## Screening crystals of space group P3m1 for a target estimated Vickers hardness

The aim is to find, among 11 crystals of space group P3m1, one with an estimated Vickers hardness of 21.0 GPa, within 0.2 GPa. We calculate the estimated Vickers hardness for one candidate at a time with PBEsol in VASP.

Earlier calculations have already provided the volume per atom for all candidates. They are:

```
candidate	volume per atom (Å³)
Ga3InSb3As	28.5
Ga2InAs3	24.5
In2SbP	29.8
Al4AsP3	21.1
AlGa2SbAs2	24.7
Al2GaInSb4	30.4
AlGaB2N4	8.4
Ga2SbP	24.1
Ga5InP6	20.9
Al2SbP	24.6
AlGa3P2N2	15.5
```

In earlier results for crystals of space group P3m1, the ones with a larger volume per atom have mostly had a lower estimated Vickers hardness. We use this to pick the next candidate.

The first candidate is Ga3InSb3As, with an estimated Vickers hardness of 4.0 GPa. That is too low, so next comes a crystal with a smaller volume per atom: AlGaB2N4, at 8.4 Å³. It gives 21.1 GPa. This crystal is the one we were after, and the search ends.